Screening of crystals of space group Cm for a target minimum optical phonon frequency

The question addressed is which of 12 crystals of space group Cm has a minimum optical phonon frequency of 79.11 cm⁻¹, within 4.00 cm⁻¹. The minimum optical phonon frequency is calculated one candidate at a time with PET-OMat-S in UPET. The bulk modulus of each candidate, as known from earlier calculations, is listed in the following table.

```
candidate    bulk modulus (GPa)
Al5GaSb3P3                 58.1
YInN2                     150.0
Al4AsP3                    77.9
Ta2FeBiO8                 165.1
Ni3SiSn3                  105.5
Ta2W2Mo                   241.7
Ta5NbC2N4                 292.2
Ge3C                       84.9
Al4GaSb5                   48.6
Mg2ZnHg2Te5                35.0
TaNb3VN5                  325.3
ZrSi5Ge4C2                 87.7
```

Earlier results for crystals of space group Cm show that those with a higher bulk modulus mostly have a higher minimum optical phonon frequency. This trend is used to guide the choice of candidates.

1. A first calculation was made for Ta2W2Mo, giving 115.14 cm⁻¹.
2. The last result lies above the target, which points to a crystal with a lower bulk modulus. YInN2, at 150.0 GPa, produces 92.61 cm⁻¹.
3. Drawing a straight line through the last two results gives a bulk modulus of about 95.1 GPa for the target. Among those left, ZrSi5Ge4C2 (87.7 GPa) is nearest, and it yielded 44.44 cm⁻¹.
4. The linear estimate based on the last two results is a bulk modulus of about 132.5 GPa. Since Ni3SiSn3, with 105.5 GPa, comes nearest among the remaining candidates, it was chosen, and 79.89 cm⁻¹ was found.

The search was completed after four runs: Ni3SiSn3 gives 79.89 cm⁻¹, within the tolerance.